# Selecting among crystals that contain antimony by maximum zone-centre phonon frequency without LO shift

This part of the data set looks for a crystal among 12 crystals that contain antimony whose maximum zone-centre phonon frequency without LO shift is 206 cm⁻¹, to within 10 cm⁻¹. Candidates are calculated one after the other with PBE in the unnamed code.

Values of the mean nearest-neighbour distance for all candidates, taken from earlier calculations, appear in the following table.

```
candidate	structure	mean nearest-neighbour distance (Å)
LaMgBiSb	P4/nmm	3.15
In2BSb2P	P3m1	2.46
InSb	zinc blende	2.87
In6BiSb5	P-4m2	2.88
FeSb3	Im-3	2.55
AlSb2AsP2	P3m1	2.52
Au2PbSb2	Cmcm	2.66
GaSb3As4	R3m	2.64
GaInSb2	P3m1	2.74
Ga4SbAs2P	Amm2	2.46
Ba2SbPO6	Fm-3m	2.05
AlIn4Sb3As2	R3m	2.71
```

Among crystals that contain antimony, earlier results indicate that a larger mean nearest-neighbour distance mostly goes with a lower maximum zone-centre phonon frequency without LO shift, so the search was steered by the mean nearest-neighbour distance of each candidate.

A first calculation, for Ga4SbAs2P, returns 317 cm⁻¹.

Since the value lies above the target, the search moves to a larger mean nearest-neighbour distance and takes Au2PbSb2 (2.66 Å), which yields 208 cm⁻¹.

With this the search ended, since this crystal meets the target of 206 cm⁻¹, after two runs in total.